Finding the share of Pd replaced by Ni that gives Pd2B (Pnnm) a chosen volume per atom

The aim is to find the share of Pd replaced by Ni at which the volume per atom of Pd2B (Pnnm) reaches 10.437 Å³, within 0.200 Å³. Calculations with BEEF-vdW in VASP answer this. Runs could be carried out at 0, 12.5, 62.5, 75 and 100 % and at no other setting.

A first calculation is made at 0 %. It yields 13.124 Å³.

The first run was made at an extreme setting. Its result was too high. This left only the settings on one side as candidates. The next choice was 62.5 %, which gave 10.868 Å³.

A linear estimate puts the target at roughly 74 %. The nearest setting, 75 %, gives 10.454 Å³.

This value is within the tolerance. The search ends after three runs.